Pressure needed for a given lattice parameter b in HgPbSeS (Pmm2)

The question here is at which pressure the lattice parameter b of HgPbSeS (Pmm2) reaches 5.71 Å, within 0.01 Å. It is answered with PBE+D3 calculations in CP2K. Calculations for this entry are available only at 0, 3, 4.5 and 6 GPa.

Starting at 0 GPa, the calculation gives 5.73 Å. The value so far is too high, and since pressure usually shortens the lattice parameters, the next setting to try is 4.5 GPa, which gives 5.64 Å. As the target sits between the results at 0 GPa and 4.5 GPa, the next calculation uses 3 GPa from within that range, with the result 5.67 Å. The search ends without a setting inside the tolerance. The target of 5.71 Å lies between the results for 0 GPa and 3 GPa, which are neighbours among the available settings, but both miss it. The closest is 0 GPa, with 5.73 Å. Interpolating linearly between them places the target at roughly 1.0 GPa.